Finding the biaxial strain in the (0001) plane that gives Al3GaO6 (R3) a chosen minimum direct gap

For Al3GaO6 (R3), we look for the biaxial strain in the (0001) plane that gives a minimum direct gap of 5.55 eV within 0.05 eV. The minimum direct gap is calculated with r2SCAN, using VASP 6.6.1. The crystal structures were relaxed beforehand with a different method, PBE. For this question, the set of allowed settings is fixed: -2.4, -1.2, 0, +1.2 and +2.4 %.

Run 1 is at 0 % and gives 5.39 eV. This is too low. One run does not show which direction to go, so a second run is made at −2.4 %. It gives 5.74 eV.

A linear estimate from the last two runs puts the target near −1.1 %. We use the closest available setting, −1.2 %. It gives 5.57 eV. This is within the tolerance, so the search ends.